## Using biaxial strain in the (0001) plane to adjust the mean nearest-neighbour distance of Nd2AlGaO6 (R-3)

For Nd2AlGaO6 (R-3), the mean nearest-neighbour distance depends on the biaxial strain in the (0001) plane. We look for the setting that gives 1.989 Å, within 0.003 Å, using PBEsol in VASP. Only a fixed set of settings can be run: -1.5, 0, +1.5 and +3 %.

At +1.5 %, the starting point, the value comes out as 2.006 Å. Here the result is too high. Since stretching a crystal usually moves its atoms apart, we can tell where to look rather than guess. The next run uses -1.5 %, and it yields 1.973 Å. A straight line through the last two runs reaches the target at about 0.0 %. The nearest available setting is 0 %, which gives 1.989 Å. We are now within the tolerance, and the search is complete.